# Shear strain between [110] and [001] and the maximum zone-centre phonon frequency without LO shift of BN (zinc blende)

For BN (zinc blende), the aim is a maximum zone-centre phonon frequency without LO shift of 1083.2 cm⁻¹ within 2.0 cm⁻¹, reached by varying the shear strain between [110] and [001]. The runs use HSE06 in the unnamed code. Calculations are available only at the settings 0, +0.75, +1.5 and +2.25 %.

At +1.5 %, the initial run gives 1102.9 cm⁻¹. The result lies above the target. Since one run alone does not indicate the direction, a second run follows at +0.75 %, giving 1092.6 cm⁻¹. A linear estimate from the last two results places the target near +0.07 %. The closest setting available, 0 %, yields 1081.8 cm⁻¹. This is within the tolerance, and the search ends after three runs.